### Search over share of Te replaced by Se for a target volume per atom in PdTe2 (CdI2 type)

At which share of Te replaced by Se does the volume per atom of PdTe2 (CdI2 type) come to 22.767 Å³, within 0.400 Å³? Calculations with PBEsol in VASP are used to answer this. The available settings were limited to 0, 37.5, 50, 87.5 and 100 %.

The first run, at 100 %, gives 19.201 Å³. Starting at the edge of the range produced a result that was too low. The search therefore continues on the one remaining side with 87.5 %, for which the calculation gives 19.824 Å³. Linear estimation from the last two runs gives about 28 %. At 37.5 %, the closest setting available, the result is 22.084 Å³. Since the value moved toward the target without reaching it, the setting is pushed on to 0 %. The result is 23.897 Å³. No available setting reaches the target of 22.767 Å³ within the tolerance. It lies between the results for the neighbouring settings 0 % and 37.5 %, but neither comes close enough. The closest is 37.5 %, with 22.084 Å³, and a straight line between the two results reaches 22.767 Å³ at about 23 %.

In the table below, the runs described so far are listed in the order in which they were carried out.

\begin{tabular}{lr}
\hline
share replaced (\%) & volume per atom (Å³) \\
\hline
100 & 19.201 \\
87.5 & 19.824 \\
37.5 & 22.084 \\
0 & 23.897 \\
\hline
\end{tabular}